PET-OMat-S calculations in UPET 0.3.1 are run on 10 crystals of space group Cm, one at a time, until one shows a Debye temperature of 546.5 K within 20.0 K. Earlier calculations give the volume per atom of each candidate:

| candidate | volume per atom (Å³) |
|---|---|
| Cu3AgPt | 13.82 |
| In4As2PN | 24.95 |
| Cr2WMoN4 | 9.23 |
| ScAlGa2In2N6 | 13.40 |
| Zr2Hf2CN3 | 12.14 |
| Ni7IrSi8 | 12.46 |
| TaNb3VN5 | 10.62 |
| Si2Ge7Sn3 | 26.17 |
| Ga3Sn | 23.09 |
| AlGa3In2N6 | 12.85 |

In earlier results on crystals of space group Cm, the Debye temperature was mostly lower for those with a larger volume per atom. This trend guides the choice.

For Cr2WMoN4, the first candidate, the calculated Debye temperature is 690.9 K. To bring the value down, the next choice has a larger volume per atom: Cu3AgPt, with 13.82 Å³, giving 239.8 K. Drawing a straight line through the last two points gives a volume per atom of about 10.70 Å³ for the target. TaNb3VN5, with 10.62 Å³, is the nearest remaining candidate and gives 729.7 K. A linear estimate from the last two results places the target near a volume per atom of 11.82 Å³. The closest candidate left is Zr2Hf2CN3, at 12.14 Å³, which yields 544.8 K. This is the crystal the search was looking for. It took four runs.